# Looking through crystals of space group I-42m for the right Debye temperature

The task is to find which of 12 crystals of space group I-42m has a Debye temperature of 221 K, within 4 K. We shall calculate the Debye temperature with PBEsol in the unnamed plane-wave code, taking one candidate after another.

Before we start, here is the mean atomic mass of each candidate, which is known in advance.

| candidate | mean atomic mass (u) |
|---|---|
| Li2CdSiTe4 | 83 |
| MgAg2SnS4 | 61 |
| Mg2AlCuTe4 | 81 |
| Al2CuAgTe4 | 92 |
| Cu2AgPSe4 | 73 |
| MgCu2SiSe4 | 62 |
| GaCd2AgSe4 | 90 |
| AlCd2AgSe4 | 84 |
| Li2HgSiSe4 | 70 |
| Mg2AlAuTe4 | 98 |
| Mg2ZnCdSe4 | 68 |
| Al4GeSb2Te | 69 |

Earlier results for crystals of space group I-42m show that those with a higher mean atomic mass mostly have a lower Debye temperature. We use this to guide our choice.

We start with Al2CuAgTe4, whose Debye temperature comes out as 214 K. That is too low, so we pick a crystal with a lower mean atomic mass: GaCd2AgSe4, whose mean atomic mass is 90 u. It gives 195 K. Against the rule of thumb, GaCd2AgSe4 takes us further from the target. This shows that mean atomic mass is not the only thing that matters, but we continue. We are below the target, so we go to Li2CdSiTe4, whose mean atomic mass is lower at 83 u. This gives 162 K. For Li2CdSiTe4, the result moved away from the target, not towards it. The mean atomic mass clearly does not tell the whole story, so the search goes on. We are below the target, so we go to MgAg2SnS4, whose mean atomic mass is lower at 61 u. This gives 219 K. This is close enough, so this crystal is our answer after four runs.